Goal: find one of 8 films with (101) faces that contain copper with a surface energy of 1.0 J/m², within 0.1 J/m². Candidates are calculated one by one with MACE-MPA-0 in MACE. For each candidate, the mean nearest-neighbour distance is known from earlier calculations. The table shows these values.

| candidate | crystal structure | film | mean nearest-neighbour distance (Å) |
|---|---|---|---|
| Cu2PS4(101) | I-42m | 13.8 Å | 2.1150 |
| Al2Cu(101) | I4/mcm | 7.5 Å | 2.5072 |
| Al4Ni5Cu(101) | P4/mmm | 11.3 Å | 2.4479 |
| Cu2Ag3(101) | P4/nmm | 5.6 Å | 2.6538 |
| CuRh2(101) | I4/mcm | 7.3 Å | 2.5435 |
| CuO(101) | P4_2/mmc | 7.6 Å | 1.8798 |
| Cu2GeO4(101) | I-42m | 4.1 Å | 1.8010 |
| Ba2YCu3O6(101) | P4/mmm | 11.1 Å | 2.0407 |

Among films with (101) faces that contain copper, a larger mean nearest-neighbour distance mostly goes with a higher surface energy. Earlier results show this, and the search uses it.

1. Candidate 1 is Ba2YCu3O6(101), with a result of 0.8 J/m².
2. Too low. We pick a candidate with a larger mean nearest-neighbour distance, Cu2PS4(101) (2.1150 Å). The result is 0.2 J/m².
3. The result for Cu2PS4(101) moved away from the target, against the rule of thumb. So mean nearest-neighbour distance is not all that counts. The search goes on. A crystal with a larger mean nearest-neighbour distance is required, as the last value is too low. Al2Cu(101), whose mean nearest-neighbour distance is 2.5072 Å, yields 1.0 J/m².

This crystal is the match. The search took three runs.